**Searching films with (110) faces that contain germanium for a target work function**

Candidates: 8 films with (110) faces that contain germanium. Wanted: a work function of 3.603 eV, tolerance 0.050 eV. The work function is computed candidate by candidate with PBEsol in Quantum ESPRESSO. The following table gives the mean nearest-neighbour distance of each candidate. All values come from earlier calculations.

```
candidate          crystal structure                    film  mean nearest-neighbour distance (Å)
LaAlGe(110)                        –  8 Å, Al at the surface                                 2.69
TiWSi2Ge2(110)                  F222                   8.2 Å                                 2.52
ZrPtGe(110)             half-Heusler                   6.5 Å                                 2.58
HfTiSi2Ge2(110)                 F222                   6.5 Å                                 2.48
ZnRu2Ge(110)                  P4/mmm                   8.4 Å                                 2.53
La5Al3Ga2Ge5(110)                  –  8 Å, Ga at the surface                                 2.68
MoSiGe(110)                     I4mm                   9.2 Å                                 2.55
RuGe(110)                  CsCl type                   6.4 Å                                 2.54
```

For films with (110) faces that contain germanium, earlier results link mean nearest-neighbour distance and work function. A larger mean nearest-neighbour distance mostly means a smaller work function. The next candidate is chosen on that basis.

MoSiGe(110) is calculated first. It gives 4.322 eV. That is too high. Next comes a crystal with a larger mean nearest-neighbour distance: LaAlGe(110), at 2.69 Å. It gives 3.626 eV. This is the crystal that was looked for. The search ends here.